### A wanted formation energy among crystals of space group R-3c that contain oxygen

Among 9 crystals of space group R-3c that contain oxygen, the one with a formation energy of -2.777 eV/atom, within 0.080 eV/atom, is sought. The formation energy is calculated for one candidate at a time, with SevenNet-0 in SevenNet.

The mean atomic mass is already known for each candidate. It is listed below.

```
candidate	mean atomic mass (u)
Cs6Cl4O	86.8
YBO3	29.5
Sc2O3	27.6
LiTaO3	47.2
KBe2BO3F2	17.1
CuBiO3	64.1
CuOsO3	60.4
GaBiO3	65.3
Ti2O3	28.7
```

The choice is guided by earlier results for crystals of space group R-3c that contain oxygen. In these, a higher mean atomic mass mostly went with a higher formation energy.

A first calculation is made for Sc2O3. It gives -3.575 eV/atom.

Too low a value is found. Next comes LiTaO3, whose mean atomic mass is higher, at 47.2 u. The result is -2.733 eV/atom.

The target is met by LiTaO3, with -2.733 eV/atom. In all, two runs were made.